Using VASP with LDA, the minimum direct gap is calculated for candidates from 10 crystals that contain germanium, one at a time, until one reaches 3.204 eV within 0.080 eV.

Earlier calculations give the following values of mean nearest-neighbour distance for the candidates.

\begin{tabular}{lrr}
\hline
candidate & structure & mean nearest-neighbour distance (Å) \\
\hline
TaAlSiGeO8 & I-4m2 & 1.724 \\
TiGe3C4 & P3m1 & 1.967 \\
Hf2SiGeO8 & C2/m & 1.857 \\
GeSnO4 & Cmmm & 1.913 \\
MgGeO3 & P4mm & 1.846 \\
Si5GeC6 & P3m1 & 1.885 \\
Si3Ge & C2/m & 2.351 \\
Zn4CdGeO6 & R3 & 1.936 \\
ZrPtGe & half-Heusler & 2.642 \\
ZrSi4GeN8 & R3m & 1.853 \\
\hline
\end{tabular}

Among crystals that contain germanium, a larger mean nearest-neighbour distance has mostly gone with a smaller minimum direct gap in earlier results. This trend is used to choose which candidate to try.

The first candidate is Hf2SiGeO8, whose minimum direct gap comes out at 1.602 eV.

Since the result is below the target, TaAlSiGeO8 is chosen next for its smaller mean nearest-neighbour distance of 1.724 Å. Its result is 4.127 eV.

Linear estimate from the last two results: mean nearest-neighbour distance about 1.773 Å. Closest remaining candidate: MgGeO3, at 1.846 Å. Result: 2.719 eV.

On the basis of the search rule and the values obtained, the required mean nearest-neighbour distance lies between 1.724 Å and 1.846 Å. None of the candidates not yet calculated has a mean nearest-neighbour distance in this interval, and the search therefore stops here. The nearest value obtained was 2.719 eV, for MgGeO3.